# Finding the biaxial strain in the (001) plane that gives PbO (P4/nmm) a chosen band gap

We want to know at which biaxial strain in the (001) plane the band gap of PbO (P4/nmm) comes to 1.089 eV, allowing a deviation of 0.005 eV. Calculations with MS2 in GPAW give the answer. For the structure relaxation, rev-vdW-DF2 was used, which is not the method behind the values shown here. The set of allowed settings is limited to -1.5, -1, -0.5 and 0 %.

The search begins with a run at 0 %, which gives 1.181 eV.
The first run was made at an extreme setting, and the result was above the target. This leaves settings on one side only. We therefore try -0.5 % next and obtain 1.151 eV.
A straight line through the last two runs reaches the target at about -1.53 %. The nearest available setting is -1.5 %, which gives 1.087 eV.
That is close enough to 1.089 eV, and no further runs are needed.

The runs discussed above are gathered in the following table, listed in the order they were carried out.

\begin{tabular}{lr}
\hline
strain (\%) & band gap (eV) \\
\hline
0 & 1.181 \\
-0.5 & 1.151 \\
-1.5 & 1.087 \\
\hline
\end{tabular}